The minimum direct gap we want: a search through crystals of three elements

You want to know which of 9 crystals of three elements comes to a minimum direct gap of 2.867 eV, give or take 0.070 eV. I work through them one at a time with rev-vdW-DF2 in VASP 6.6.1. These values use structures that I first relax with PBE+D3(BJ).

Here is the known mean atomic mass of every candidate.

```
candidate       mean atomic mass (u)
AlB5N6 (Amm2)                     14
WMo3S8 (Cm)                       61
W4Se7S (P3m1)                    110
MoSeS (P6_3mc)                    69
ReSeS (P-1)                       99
WSeS (Cm)                         98
AlB3N4 (Imm2)                     14
SnSeS (P3m1)                      77
TiAsCl (P3m1)                     53
```

Among crystals of three elements, a higher mean atomic mass mostly goes with a smaller minimum direct gap, according to earlier results. That guides which candidate I try.

I start with WMo3S8, which gives 1.506 eV. The result falls short, so a crystal with a lower mean atomic mass comes next. For AlB5N6 (14 u) I get 2.868 eV. That is within the tolerance, so this is the crystal the search was for.